This page records a search for the biaxial strain in the (001) plane that brings the strain normal to the plane of Zn3CdO4 (Pm) to -1.961 % (tolerance 0.400 %), using PET-MAD-S 1.6 as implemented in UPET. Runs can be carried out at -3, -1.5, +1.5 and +3 % and at no other settings.

A first calculation at +3 % gives a value of -3.568 %. So far the value is too low. It is known that a crystal that is stretched in a plane usually gets thinner across it. The search therefore continues with +1.5 %, and the result is -1.789 %. This result is close enough to the target, within the stated tolerance, and the search ends at this point.